Exercise: searching crystals that contain germanium for a wanted minimum direct gap

We have 14 crystals that contain germanium. We look for one with a minimum direct gap of 3.560 eV, within 0.100 eV. Each candidate is calculated separately with rVV10, using VASP. The atomic positions and cells had already been relaxed with PBE.

Each candidate comes with a known mean atomic mass, shown in the table.

| candidate | structure | mean atomic mass (u) |
|---|---|---|
| HfSi2GeO8 | I-4m2 | 36 |
| NaGeN | P6_3mc | 37 |
| Sc2GeTe2Se2 | Imm2 | 82 |
| ZnCdGe2O4 | Cm | 48 |
| Ge2Sb2S5 | Cm | 61 |
| Sr6SiGeO2 | Pmma | 66 |
| Si2GeN4 | P2_1/m | 26 |
| GeO2 | P4_12_12 | 35 |
| SiGe3 | Cm | 61 |
| Si7Ge3 | R3m | 41 |
| GeC | P6_3mc | 42 |
| GePbB2O6 | R-3 | 40 |
| GeO2 | rutile | 35 |
| Sc2GeTe3Se | Imm2 | 89 |

Among crystals that contain germanium, a higher mean atomic mass mostly goes with a smaller minimum direct gap. This is known from earlier results, and it guides our choice.

1. For HfSi2GeO8, the first candidate, we get 1.189 eV.
2. The value falls short of the target. Next is Si2GeN4, with a lower mean atomic mass, namely 26 u. The calculation gives 3.513 eV.

This crystal meets the target of 3.560 eV. We stop after two runs.